Finding the strain along [001] under uniaxial stress that gives Nb2O5 (C2/m) its desired density

The aim here is to find the strain along [001] under uniaxial stress at which Nb2O5 (C2/m) attains a density of 4.63 g/cm³, to within 0.01 g/cm³. The answer comes from calculations with PBEsol, run in the unnamed plane-wave code. Calculations are available only at the following settings: -3, -2, -1 and 0 %.

The search begins at 0 %, where the result is 4.54 g/cm³. It is well established that stretching a crystal usually lowers its density. As the current result was too low, the setting -2 % was the sensible next choice, and it returned 4.60 g/cm³. The two latest results, joined by a straight line, suggest about -3.0 %. At -3 %, the closest available value, the calculation gives 4.63 g/cm³. This meets the target within the tolerance, and three runs were needed in all.